# Search over pressure for a wanted mean nearest-neighbour distance of Be2PtRu (P4/mmm)

It was to be found at which pressure the mean nearest-neighbour distance of Be2PtRu (P4/mmm) comes to 2.3928 Å, within 0.0010 Å. For this, calculations were run with CHGNet 0.3.0 in the chgnet package. Calculations are restricted to the settings 0, 2, 4, 6 and 8 GPa, and no others can be run.

At 4 GPa, the first run gave 2.4050 Å.

The run so far gave a value that is too high, and pressure usually brings the atoms closer together. This points towards 8 GPa, which was run next and gave 2.3933 Å.

With this result the target of 2.3928 Å is reached within the tolerance, and the search was ended after two runs.